Using SCAN in VASP 6.6.1, we search 12 crystals that contain zinc for one with a band gap of 0.86 eV, allowing a deviation of 0.10 eV. Candidates are calculated one at a time. Before these calculations, the structures had been relaxed with another method, PBE.

For every candidate, the mean atomic mass is already known. It is given in the following table.

| candidate | structure | mean atomic mass (u) |
|---|---|---|
| ZnCo2Te4 | spinel | 99.09 |
| Zn2CrFe | P4/mmm | 59.65 |
| ZnTl2ICl3 | P2_1 | 101.06 |
| Mg2Zn2CdO5 | R3m | 37.18 |
| ZnSiBi2 | R3m | 127.86 |
| ZnHg2Te2S | P3m1 | 125.64 |
| Zn2SeS | P3m1 | 60.45 |
| ZnCdTe2 | R3m | 108.25 |
| Zn3Pt4Sn3 | P2/m | 133.26 |
| Li2ZnSnS4 | I-42m | 40.78 |
| Li2ZnSnS4 | Pmn2_1 | 40.78 |
| Mg4ZnO5 | Immm | 24.26 |

In earlier results for crystals that contain zinc, the mean atomic mass and the band gap mostly move in opposite directions, so a higher mean atomic mass points to a smaller band gap. This guides the choice.

The search starts with Mg4ZnO5, which gives 3.75 eV.

Too high. The next choice is ZnTl2ICl3, with a higher mean atomic mass of 101.06 u, and it yields 3.89 eV.

The result for ZnTl2ICl3 went the wrong way, despite the rule of thumb. The mean atomic mass alone does not settle the question, so we keep searching. Since the result is above the target, we look for a higher mean atomic mass. Zn3Pt4Sn3, at 133.26 u, gives 0.00 eV.

Drawing a straight line through the previous two points, the target should be near a mean atomic mass of 126.14 u. The nearest remaining candidate is ZnHg2Te2S, at 125.64 u, which gives 0.00 eV.

Too low. The next choice is ZnCdTe2, with a lower mean atomic mass of 108.25 u, and it yields 0.91 eV.

That is close enough to 0.86 eV, and the search among the crystals is complete.